Among 10 crystals that contain nitrogen, one with a band gap of 5.41 eV, within 0.10 eV, is sought. Each candidate gets a separate GLLB-SC calculation in GPAW 26.7.0. The crystal structures were relaxed beforehand with PBEsol.

The table lists the known mean atomic mass of each candidate.

```
candidate          mean atomic mass (u)
YAl2N3 (Cmc2_1)                   30.82
ScAlN2 (P-4m2)                    24.99
SiGe2Sn3N8 (Pm)                   45.82
ScGaN2 (Pmc2_1)                   35.67
GeSn2N4 (I-42d)                   52.30
GaAlN2 (P4/mmm)                   31.18
Si3Ge2SnN8 (Pm)                   32.88
ScAl2N3 (P3m1)                    23.49
Mg3SiGe2N6 (P31m)                 27.53
ScAl2N3 (P-3m1)                   23.49
```

For crystals that contain nitrogen, earlier results show mean atomic mass and band gap mostly moving in opposite directions. A higher mean atomic mass therefore points to a smaller band gap.

1. The search starts with Mg3SiGe2N6, which gives 1.77 eV.
2. The value falls short of the target, which points to a lower mean atomic mass. ScAl2N3 (P3m1), with 23.49 u, gives 5.43 eV.

The search ends here. This crystal meets the target of 5.41 eV.